## Dependence of the lattice parameter a of In2O3 (R-3c) on share of In replaced by Al

The aim is to find the share of In replaced by Al at which In2O3 (R-3c) has a lattice parameter a of 5.15 Å within 0.04 Å, using r2SCAN calculations in VASP. Runs are available only at 0, 25, 50, 75 and 100 %.

The first run, at 25 %, gives 5.33 Å. This is too high, and one run does not show which way to go, so a second run is made at 50 %. It gives 5.14 Å. This is within the tolerance, and the search ends. Linear interpolation between the runs places the exact value of 5.15 Å at about 48.7 %.